## Ga4SeS3 (P3m1): finding the right biaxial strain in the (0001) plane for a target mean nearest-neighbour distance

Task: tune the biaxial strain in the (0001) plane until Ga4SeS3 (P3m1) has a mean nearest-neighbour distance of 2.422 Å, within 0.002 Å. All runs are PBE+D3(BJ) in GPAW. The available settings are limited to 0, +1.2, +2.4 and +3.6 %, and the answer must be sought among these.

Run 1 at 0 % gives 2.387 Å. With the value too low and knowing that stretching a crystal usually moves its atoms apart, we step over to +1.2 %. That run gives 2.399 Å. Going by a linear estimate, about +3.5 %. The nearest setting is +3.6 %, giving 2.421 Å. That matches 2.422 Å within the tolerance. Search finished.